We seek the share of Sb replaced by Bi at which GeSb2Te4 (Cm) has a band gap of 0.247 eV, to within 0.004 eV. The band gap is calculated with LDA using SIESTA 5.4.2. All structures had been relaxed with rev-vdW-DF2 before these calculations were made. Consider only 0, 25, 50, 75 and 100 %, since runs at any other setting are not possible here.

The first run, at 25 %, gives 0.261 eV. Too high. To learn which way to move, a second run follows at 50 %, giving 0.298 eV. Wrong direction. We try 0 % instead, which gives 0.248 eV. The result is within the tolerance of the target value, so no further run is needed. The search took three runs.